Among 12 crystals of space group R3m, one with a minimum direct gap of 3.4 eV, within 0.1 eV, is sought. Candidates are calculated one at a time with revTPSS in VASP 6.6.1. The structures used here had earlier been relaxed with r2SCAN.

Already available for each candidate is its mean atomic mass, as follows.

```
candidate  mean atomic mass (u)
Al5SbAs3P                 51.24
AgNO3                     33.97
CdPbTeSe                 131.55
BaTiO3                    46.64
MgScGaO4                  29.00
LiNO3                     13.79
KNO3                      20.22
NaNO3                     17.00
CaZn3O4                   37.53
Mg2Cd3Te5                102.38
Na2Hf3Cl8                 66.54
SiC                       20.05
```

Earlier results for crystals of space group R3m link mean atomic mass and minimum direct gap: where the mean atomic mass is higher, the minimum direct gap is mostly smaller. This rule guides the search.

The first candidate is BaTiO3, and its minimum direct gap comes out as 3.0 eV. That lies below the target. Choosing a lower mean atomic mass leads to MgScGaO4, at 29.00 u, which gives 3.4 eV. This crystal meets the target within the tolerance, which ends the search.